The task is to find, among 12 crystals of three elements, one with a Young's modulus of 317.97 GPa ± 10.00 GPa. Candidates are calculated one by one with LDA in SIESTA. For each candidate, the volume per atom is already known from earlier calculations. The values follow.

| candidate | structure | volume per atom (Å³) |
|---|---|---|
| Ge3SeS2 | P-3m1 | 20.0 |
| Bi2SeO2 | I4/mmm | 18.2 |
| LiScS2 | P-6m2 | 19.9 |
| WMoTe4 | Pmma | 24.4 |
| NaTaO3 | cubic perovskite | 12.0 |
| TaWS4 | P-6m2 | 17.6 |
| VWN2 | P-3m1 | 9.1 |
| NaAuSe | P6_3/mmc | 21.5 |
| Si6SnPb | R3m | 23.4 |
| HfTaSe4 | P2/m | 21.8 |
| ZnSnAs2 | P-4m2 | 24.9 |
| B2SbAs | P-4m2 | 15.6 |

For crystals of three elements, earlier results link volume per atom and Young's modulus. A larger volume per atom usually comes with a lower Young's modulus. The next candidate is chosen on this basis. The first calculation, for Bi2SeO2, gives 110.70 GPa. The result is below the target, so a crystal with a smaller volume per atom comes next. This is NaTaO3, with 12.0 Å³. Its result is 313.02 GPa. This crystal meets the target of 317.97 GPa. The search stops here.